# Search among crystals of three elements for a crystal with a specified band gap

To identify a crystal with a band gap of 1.54 eV (tolerance 0.20 eV) among 13 crystals of three elements, WC calculations were run in Quantum ESPRESSO 7.5 for one candidate at a time. Prior to these calculations, the structures were relaxed with r2SCAN.

The mean atomic mass was already known for every candidate and is listed below.

```
candidate	structure	mean atomic mass (u)
LaScO3	R-3c	46.4
NbBiO4	Cmmm	61.0
SrTiO3	cubic perovskite	36.7
Ru2SiGe	P4/mmm	75.7
Si3Sn3N8	Pm	39.5
MgV2O6	C2/m	24.7
Cd5HgS6	P3m1	79.6
Fe2CoSn	F-43m	72.3
LiAsF6	R-3	24.5
Pb5Te4Se	I4/mmm	162.5
Al2CoCu	Cmme	44.1
KCdI3	cubic perovskite	106.4
CdSnP2	I-42d	73.3
```

The choice was guided by earlier results for crystals of three elements, in which a higher mean atomic mass mostly went with a smaller band gap. For LiAsF6, the first crystal calculated, the result was 5.64 eV. The next candidate, KCdI3, was chosen for its higher mean atomic mass of 106.4 u, because the previous value was too high. It gave 0.00 eV. A straight line through the last two results placed the target at a mean atomic mass of about 84.0 u. Of the remaining candidates, Cd5HgS6 came closest (79.6 u) and gave 0.50 eV. The value was below the target. A crystal with a lower mean atomic mass, NbBiO4 at 61.0 u, was calculated next and yielded 1.40 eV. This matched the target of 1.54 eV within the tolerance, so this crystal was the one being looked for.